We determine at what biaxial strain in the (001) plane the mean nearest-neighbour distance of Cs2SnPbCl6 (P4/mmm) comes to 2.96 Å within a tolerance of 0.01 Å. The calculations are carried out with PBEsol in GPAW. Only the settings -2, -1, 0, +1 and +2 % are admissible in the runs, which means that the search proceeds over these values alone.

The search opens with a run at 0 %, which gives 3.00 Å. As the current result is too high and stretching a crystal usually moves its atoms apart, the search continues on the side this indicates, with -2 %. That run gives 2.96 Å. The target of 2.96 Å is thus met within the tolerance, which concludes the search.